The pressure at which the change in volume per atom of GaIn2Sb2As (P3m1) reaches -10.18 %, within 0.40 %, was determined from RPBE calculations performed with the unnamed plane-wave code. No runs are possible at settings other than 1.5, 3, 4.5 and 6 GPa.

A first run at 6 GPa gave -11.25 %.

The first run was performed at an end of the range of settings and fell short of the target. The remaining candidates therefore lay on one side only, and the calculation was repeated with 4.5 GPa, giving -9.05 %.

Although the target of -10.18 % is bracketed by the results for the neighbouring settings 4.5 GPa and 6 GPa, both deviate from it by more than the tolerance. The best agreement is found for 6 GPa, with -11.25 %. By linear interpolation, the target would be reached at roughly 5.3 GPa.